### Pd3PtSiGe3 (Pm): reaching a target density by varying the biaxial strain in the (001) plane

Target: a density of 9.782 g/cm³ for Pd3PtSiGe3 (Pm), within 0.020 g/cm³. The biaxial strain in the (001) plane is varied. Runs use PBE in the unnamed plane-wave code. Runs are available only at -2, -1, 0, +1 and +2 %.

The search starts at 0 %. The result is 9.687 g/cm³. The value so far is too low. Since stretching a crystal usually lowers its density, the next setting is -2 %. It gives 9.868 g/cm³. A straight line through the two latest runs meets the target at about -1.0 %. At -1 %, the nearest setting, the run gives 9.778 g/cm³. This is within the tolerance. The search ends.